The task is to find the biaxial strain in the (001) plane at which the in-plane stress of WSiGe (I4mm) reaches 11.971 GPa, within 1.000 GPa. This is answered by calculations with PBE in VASP. A run may be performed at each of the settings -3, -1.5, +1.5 and +3 %, but at no other setting.

A first run is made at +1.5 %. It gives 6.329 GPa.

It is known that more stretching needs more tensile stress. As the value so far is too low, the next setting lies on the side this indicates, and the run at +3 % gives 11.851 GPa.

The target is thus met within the tolerance, and the search concludes after two runs.